Goal: find the biaxial strain in the (001) plane at which SrTiO3 (cubic perovskite) has a mean nearest-neighbour distance of 2.0678 Å, give or take 0.0030 Å. Method: WC in GPAW. Calculations were possible at -4.5, -3, -1.5 and 0 %, and at no other settings.

Starting point 0 %, result 2.1114 Å.
The value so far is too high. Since stretching a crystal usually moves its atoms apart, the next run goes to -1.5 %, which gives 2.0892 Å.
Drawing a straight line through the last two results puts the target near -2.9 %. I ran the nearest setting, -3 %, and got 2.0674 Å.
That is within the tolerance, so the search stops here.